The aim is to find the pressure that brings the lattice parameter a of Ti (hcp) to 2.8797 Å within 0.0060 Å, using PBE calculations performed in Quantum ESPRESSO. The available runs are restricted to the settings 0, 4, 8, 12 and 16 GPa.

The initial run is made at 0 GPa and gives 2.9386 Å.
As the current value is too high and pressure usually shortens the lattice parameters, the search moves to 8 GPa. The result there is 2.8764 Å.
The value is within the tolerance of the target, so the search stops here, after two runs in total.